### Finding the biaxial strain in the (001) plane at which ZrTi2N3 (Immm) reaches a target density

Which biaxial strain in the (001) plane gives ZrTi2N3 (Immm) a density of 6.22 g/cm³, allowing 0.01 g/cm³? The answer comes from calculations with MACE-MPA-0, run in MACE 0.3.16. Runs can only be done at -3, -2, -1 and 0 %. Nothing in between is available.

We start at 0 % and obtain 6.00 g/cm³. So far the result is too low. It is known that stretching a crystal usually lowers its density. This points to -2 % as the next setting, and it gives 6.15 g/cm³. From a linear estimate through the last two points, the target lies near -2.9 %. The closest available setting, -3 %, yields 6.22 g/cm³. The search ends at -3 %, where the value of 6.22 g/cm³ meets the target of 6.22 g/cm³.